Finding the biaxial strain in the (001) plane that gives TiO2 (I4_1/amd) the wanted mean nearest-neighbour distance

At which biaxial strain in the (001) plane does the mean nearest-neighbour distance of TiO2 (I4_1/amd) come to 1.950 Å, within 0.003 Å? We answer this with PET-OMat-S calculations in UPET. We can only run the calculation at -2, -1, 0, +1 and +2 %.

The first run, at -1 %, gives 1.936 Å.
With the value too low at this point, the physics helps: stretching a crystal usually moves its atoms apart. Following that, the next setting is 0 %, which gave 1.949 Å.
This meets the target of 1.950 Å within the tolerance, so no further runs are needed.